Search among crystals that contain tantalum for a given effective electron mass

Among 10 crystals that contain tantalum, one with an effective electron mass of 1.23 mₑ, within 0.03 mₑ, is to be found. Candidates are calculated one at a time with PBE in Quantum ESPRESSO.

Known minimum direct gap of the candidates, from previous calculations:

```
candidate   structure  minimum direct gap (eV)
LaTaSn2O6        C2/m                      2.1
TaNbH2O6           R3                      3.0
TaNbN2           Imm2                      0.7
LiTaNbAgO6         C2                      2.7
TaInSn2O6      P4/mmm                      1.8
YTaO4            P2_1                      3.5
Ta2O5          I4/mmm                      1.7
TaNbAl2O8        C2/m                      1.6
Ta2Zn2O7         C2/m                      3.6
NaLiTa2O6        Cmmm                      2.8
```

Among crystals that contain tantalum, a larger minimum direct gap has mostly gone with a larger effective electron mass in earlier results. The choice is guided by this. The search starts with TaNbN2, for which an effective electron mass of 0.48 mₑ is obtained. The result is too low, so a crystal with a larger minimum direct gap is taken next: LaTaSn2O6, with 2.1 eV. It gives 0.41 mₑ. The rule of thumb fails for LaTaSn2O6: its result lies further from the target. The minimum direct gap therefore does not decide alone. More candidates follow. Since the last value falls short of the target, a candidate with a larger minimum direct gap is chosen. Ta2Zn2O7 (3.6 eV) gives 1.21 mₑ. This crystal meets the target. The search was completed in three runs.